## Finding the thickness of a film with (11-20) faces at which InCuO2 (R-3m) reaches a target band gap

We want a band gap of 0.35 eV for InCuO2 (R-3m), within 0.01 eV. The setting to change is the thickness of a film with (11-20) faces. All runs are PBE calculations in Quantum ESPRESSO 7.5. The choice is limited to 5, 6.7, 8.4 and 10.1 Å. A run at a setting in between is not possible.

At 10.1 Å, the first run gives 0.19 eV.
The first run already sat at an end of the range and came out too low. So the search can only move in one direction. We try 8.4 Å next. It gives 0.20 eV.
This is closer, but still short of the target. The next run is at 5 Å, further on. The result is 0.35 eV.
The result lies within the tolerance of the target value. We stop.